## Reaching a chosen mean nearest-neighbour distance in Nb5MoN6 (P-6m2) by adjusting biaxial strain in the (0001) plane

Calculations with PBEsol in VASP 6.6.1 are used to determine the biaxial strain in the (0001) plane at which the mean nearest-neighbour distance of Nb5MoN6 (P-6m2) comes to 2.2099 Å, within a tolerance of 0.0020 Å. For this question we are restricted to runs at -1.6, -0.8, 0, +0.8 and +1.6 %.

A first calculation at 0 % returns 2.2007 Å. The result up to this point is too low. It is known that stretching a crystal usually moves its atoms apart, so the setting has to be shifted accordingly, and with +1.6 % the calculation gives 2.2173 Å. From the last two points, a straight line hits the target at about +0.89 %. Running at +0.8 %, as close as the settings allow, yields 2.2088 Å. The result is close enough to the target value of 2.2099 Å to fall within the tolerance, and the search is complete after three runs.